Using pressure to adjust the density of Sr2ZrTiO6 (P4/mmm)

The goal is a density of 5.29 g/cm³ for Sr2ZrTiO6 (P4/mmm), with a tolerance of 0.01 g/cm³. We vary the pressure and calculate each case with PBEsol in VASP. The choice is restricted. Runs are possible at 0, 2, 4 and 6 GPa, and not at values in between.

Our first run is at 0 GPa. It yields 5.23 g/cm³. Here the result is too low. Since pressure raises the density, we can tell where to look rather than guess. The next run uses 4 GPa, and it yields 5.35 g/cm³. Drawing a straight line through the last two results, we expect the target near 2.0 GPa. We run at 2 GPa, the closest setting available, and obtain 5.29 g/cm³. The run at 2 GPa gives 5.29 g/cm³, which is close enough to 5.29 g/cm³. The search ends after three runs.